A search was made among 10 crystals that contain lanthanum for a minimum direct gap of 4.65 eV, within 0.09 eV, with each candidate calculated in turn using HSE06 in VASP. The atomic positions and cell shapes were taken from an earlier relaxation with PBE. For all candidates, the mean atomic mass was available beforehand. The values are listed below.

```
candidate	mean atomic mass (u)
La2LuAlO6 (P4/mmm)	57.6
LaAlO3 (R-3c)	42.8
LaSc3B4O12 (R32)	25.5
LaMg2TaO6 (C2/m)	46.4
LaScAl2O6 (R32)	33.4
La2MgO4 (I4/mmm)	52.3
La2ScTaO7 (Cmmm)	56.0
La4Te3N2 (Pnnm)	107.4
KLaSn2O6 (P4/mmm)	51.1
LiLaHf3PbO9 (P3m1)	68.8
```

The choice of candidates was guided by earlier results for crystals that contain lanthanum, in which the minimum direct gap was mostly smaller where the mean atomic mass was higher.

KLaSn2O6 was calculated first, and its minimum direct gap was found to be 3.26 eV. As the value fell short of the target, the next candidate was LaScAl2O6, whose mean atomic mass was lower at 33.4 u. The result was 5.61 eV. By a linear estimate from the two latest results, the target corresponds to a mean atomic mass of about 40.6 u. The closest remaining candidate, LaAlO3 at 42.8 u, yielded 5.61 eV. As the value exceeded the target, the next candidate was LaMg2TaO6, whose mean atomic mass was higher at 46.4 u. The result was 4.63 eV. This result identified the crystal that had been sought, after four runs.